Searching crystals of space group Pm that contain phosphorus for a given minimum direct gap

I wanted to find, among 12 crystals of space group Pm that contain phosphorus, one with a minimum direct gap of 0.735 eV give or take 0.040 eV. Each candidate was calculated in turn with PBE in CP2K 2026.2.

These are the candidates and their mean atomic mass, which I already had.

| candidate | mean atomic mass (u) |
|---|---|
| Al12SbAs9P2 | 49.24 |
| Ga8As7P | 69.58 |
| Al2GaInAs3P | 61.78 |
| Al4SbAs2P | 51.31 |
| Al2In4AsP5 | 61.92 |
| Ta2NbPO10 | 46.13 |
| Al2GaBP4 | 32.30 |
| AlGa2InP4 | 50.64 |
| Al5GaSb4AsP | 66.46 |
| Al8As7P | 48.21 |
| Ga2In4AsP5 | 69.04 |
| Ga5InAs4P2 | 68.76 |

I chose the next candidate using a trend from earlier results: for crystals of space group Pm that contain phosphorus, a higher mean atomic mass mostly means a smaller minimum direct gap.

The first candidate is Al2GaInAs3P, and its minimum direct gap comes out as 0.805 eV. With the value too high, the next candidate is Al5GaSb4AsP, with a higher mean atomic mass (66.46 u). It yields 0.458 eV. Fitting a straight line to the last two results, the target should be at a mean atomic mass of roughly 62.72 u. The closest remaining candidate is Al2In4AsP5 (61.92 u), which gives 0.773 eV. So this crystal is the answer, after three runs.